Searching crystals of space group P-3m1 that contain oxygen for a target band gap

The task is to find which of 11 crystals of space group P-3m1 that contain oxygen has a band gap of 1.7 eV, within 0.1 eV. The band gap is calculated for one candidate at a time, with LDA in GPAW 26.7.0. All structures had first been relaxed with r2SCAN.

Known values of the mean atomic mass for the candidates are these.

| candidate | mean atomic mass (u) |
|---|---|
| BaHfAs2O8 | 49.47 |
| Sr2CaO3 | 43.89 |
| Ba3ZrSn2O9 | 58.98 |
| Y2O3 | 45.16 |
| BaHfP2O8 | 42.15 |
| BaHfN2O8 | 39.32 |
| ScAl2GaO6 | 26.46 |
| BaHfSb2O8 | 57.28 |
| Hf2N2O | 80.20 |
| Mg2ZnO3 | 27.00 |
| InAu2BiO4 | 97.72 |

Earlier results cover crystals of space group P-3m1 that contain oxygen. In them, a smaller band gap usually accompanies a higher mean atomic mass. That trend guides which candidate comes next.

A first calculation for BaHfSb2O8 gives 2.4 eV.

This lies above the target. The search moves to a higher mean atomic mass. The candidate is Ba3ZrSn2O9 (58.98 u), and it gives 2.7 eV.

Against the rule of thumb, Ba3ZrSn2O9 moved the value away from the target. The mean atomic mass does not settle everything. The search carries on. Since the value is above the target, a crystal with a higher mean atomic mass comes next. Hf2N2O, whose mean atomic mass is 80.20 u, yields 1.7 eV.

Hf2N2O reaches the target of 1.7 eV with 1.7 eV. That took three runs.